**Selecting from crystals of space group Pnma by minimum direct gap**

Target: a minimum direct gap of 3.86 eV, within 0.20 eV. Candidates: 10 crystals of space group Pnma. Method: LDA in SIESTA, one candidate per run. We used structures relaxed with PBE.

For each candidate, the known mean atomic mass is given below.

| candidate | mean atomic mass (u) |
|---|---|
| Cs3ClO | 90 |
| ScAlO3 | 24 |
| SrCO3 | 30 |
| Sr2Si | 68 |
| SrSnSe3 | 89 |
| CaCO3 | 20 |
| Na2O | 21 |
| CaZrO3 | 36 |
| SrSnS3 | 61 |
| PbCO3 | 53 |

For crystals of space group Pnma, mean atomic mass and minimum direct gap mostly move in opposite directions in earlier results. A higher mean atomic mass therefore suggests a smaller minimum direct gap.

1. First, ScAlO3: the minimum direct gap is 4.67 eV.
2. Since the value is too high, we try CaZrO3. Its mean atomic mass of 36 u is higher. The result is 3.87 eV.

With 3.87 eV, CaZrO3 meets the target.